At what biaxial strain in the (001) plane does the mean nearest-neighbour distance of TiHClO (Pmm2) reach 1.647 Å, within 0.001 Å? We answer this with calculations using PBEsol in GPAW. Only the following settings are available for runs: -1.6, -0.8, 0, +0.8 and +1.6 %.

Starting at +0.8 %, we find 1.645 Å.

At this stage the value is too low. Physics helps with the next step: stretching a crystal usually moves its atoms apart. We therefore choose +1.6 %, which gives 1.647 Å.

This meets the target: at +1.6 % the value is 1.647 Å, after two runs.